The aim is to find which of 13 crystals that contain gallium has a minimum direct gap of 1.91 eV, within 0.06 eV. The minimum direct gap is calculated with LDA in SIESTA 5.4.2, one candidate at a time. The calculations start from structures that had previously been relaxed with PBEsol. The mean atomic mass is already known for each candidate and is listed in the following table.

```
candidate,mean atomic mass (u)
AlGa2InO6 (Cm),37.72
Ga4SbAsP2 (Pmm2),67.19
Al3GaSb4 (P-4m2),79.71
AlGa2P3 (P3m1),43.23
Sc3GaN4 (P-6m2),32.58
AlGaP2Se8 (C2),65.87
AlGa2As3 (Imm2),65.20
Sc2AlGaO6 (P-6m2),28.26
Al2GaBAs4 (P-42m),54.27
Al3Ga2SbAs4 (I-4m2),64.18
GaInC3N6 (R3c),27.69
Cs2Ga2Br3Cl3 (Fmm2),75.13
Al2Ga3InN6 (P3m1),38.50
```

Earlier results for crystals that contain gallium show that those with a higher mean atomic mass mostly have a smaller minimum direct gap. This trend guides the choice of the next candidate.

1. We begin with AlGa2P3, for which the calculation gives 1.84 eV.
2. Since the last result is too low, Al2Ga3InN6 is chosen next for its lower mean atomic mass of 38.50 u. The calculation gives 1.17 eV.
3. The calculation for Al2Ga3InN6 did not follow the rule of thumb, as its result lies further from the target. The mean atomic mass is thus only a rough guide, and the search proceeds. To raise the value toward the target, we move to a lower mean atomic mass with GaInC3N6, whose mean atomic mass is 27.69 u. Its result is 1.93 eV.

That value is close enough to the target of 1.91 eV, so this crystal is the one sought.